### Finding the biaxial strain in the (001) plane that gives Li2TaNbO6 (C2) a target minimum direct gap

Using the unnamed code at the LDA level, we search for the biaxial strain in the (001) plane that brings the minimum direct gap of Li2TaNbO6 (C2) to 3.68 eV within 0.01 eV. Runs are available at -2.25, -1.5, -0.75 and 0 % and at no intermediate values.

The first run, at 0 %, gives 3.73 eV. Starting from the outermost setting produced a result that was too high. This leaves one side of the range, and -0.75 % is tried next, giving 3.71 eV. Further along, at -1.5 %, the result is 3.69 eV. Since this matches the target of 3.68 eV within the tolerance, no further runs are needed.